Search over biaxial strain in the (0001) plane for a target minimum direct gap of Mg2SiSnO6 (R3)

It is to be determined at which biaxial strain in the (0001) plane the minimum direct gap of Mg2SiSnO6 (R3) is 3.0 eV, with a tolerance of 0.1 eV. PBE calculations in the unnamed plane-wave code are used for this. Calculations can be carried out only at the following settings: -1.5, 0, +1.5 and +3 %.

A first run was made at 0 %, giving 3.5 eV. The result is too high. Since one run does not show which way to go, a second run was made at -1.5 %, giving 3.7 eV.

A linear estimate from the last two runs places the target near +3.7 %. The closest available setting is +3 %, where 3.0 eV was obtained. The result lies within the tolerance of the target, and no further runs are made. In total, three runs were required.